Among 13 crystals of space group P-6m2, one with a density of 14.4 g/cm³, within 0.3 g/cm³, was sought. Candidates were calculated one after another with PBE, using CP2K.

For all candidates, the mean atomic mass was known beforehand:

```
candidate   mean atomic mass (u)
ZrTiC2                     40.78
NbVC2                      41.97
ZnIn2PbO6                  59.82
Ta2NbCN2                   82.47
LaYAl6                     48.71
ZnAl2PbO6                  42.25
ZnCdO2                     52.45
NbMo3N4                    54.60
W4MoN5                     90.13
Ta2NbWC4                   85.84
Cd3Ge3B2C2                 60.08
HfTiC2                     62.59
ZrNbN2                     53.04
```

Among crystals of space group P-6m2, a higher mean atomic mass had mostly gone with a higher density in earlier results. The choice was guided by this.

The calculation for NbVC2, the starting candidate, gave 6.8 g/cm³.

To raise the value, Ta2NbCN2 was calculated next, its mean atomic mass being 82.47 u and thus higher. The result was 12.3 g/cm³.

The value lay below the target, so W4MoN5, with a higher mean atomic mass (90.13 u), followed. It gave 14.6 g/cm³.

As this crystal met the target of 14.4 g/cm³, it was taken as the result of the search.